Finding the pressure at which VNi3 (I4/mmm) reaches a target volume per atom

Using CP2K with LDA, we search for the pressure that gives VNi3 (I4/mmm) a volume per atom of 10.37 Å³, accepting any result within 0.01 Å³ of this value. Within the present set of calculations, the setting can take only the values 0, 1.5, 3, 4.5 and 6 GPa, and values in between are not accessible.

The first run, at 0 GPa, gives 10.43 Å³. As the current result is too high and pressure lowers the volume per atom, the search continues on the side this indicates, with 1.5 GPa. That run gives 10.37 Å³. The result therefore agrees with the target of 10.37 Å³ within the tolerance, and no further runs are needed.